**On the pressure required for a given change in volume per atom of VFeSb (half-Heusler)**

This section seeks the pressure that brings the change in volume per atom of VFeSb (half-Heusler) to −3.854 % within 0.100 %, using a series of LDA calculations in CP2K. The set of settings at which calculations were possible is limited to 2, 4, 6 and 8 GPa.

A first run is made at 6 GPa, giving −2.944 %.

As the value is too high and the direction of change is not yet known, a further calculation is performed at 2 GPa. It gives −1.038 %.

A linear estimate from the last two runs places the target near 7.9 GPa. The closest setting that can be used is 8 GPa, and there the value is −3.827 %.

This value meets the target of −3.854 % within the tolerance, so no further runs are required.